**Finding the biaxial strain in the (010) plane at which Na6LiAgS4 (C2/m) reaches a given in-plane stress**

In this exercise, the biaxial strain in the (010) plane is varied until the in-plane stress of Na6LiAgS4 (C2/m) equals -1.1 GPa within 0.1 GPa. The values are calculated with PBEsol using VASP. Calculations are available only at the following settings: -2, -1, +1 and +2 %.

At +1 %, the initial run gives 0.5 GPa.

Because more stretching needs more tensile stress, a result that is too high tells us on which side of the current setting to look. The next run uses -1 % and yields -0.5 GPa.

A straight line through the last two runs reaches the target at about -2.2 %. The nearest available setting is -2 %, which gives -1.1 GPa.

This lies within the tolerance of the target, and the search ends here after three runs.